Dependence of the mean nearest-neighbour distance of Tc (hcp) on thickness of a film with (10-10) faces

This section determines the thickness of a film with (10-10) faces at which the mean nearest-neighbour distance of Tc (hcp) reaches 2.6551 Å, within 0.0008 Å, using PBEsol calculations in Quantum ESPRESSO. Runs can be carried out at 7.1, 9.4, 11.8 and 14.1 Å, and at no other setting.

A first calculation at 11.8 Å yields 2.6511 Å. This value is too low, and a single run does not show which direction to take, so a second run is made at 7.1 Å. It gives 2.6383 Å. Reversing the direction of the last step, the next run at 14.1 Å gives 2.6553 Å. This satisfies the tolerance, which concludes the search.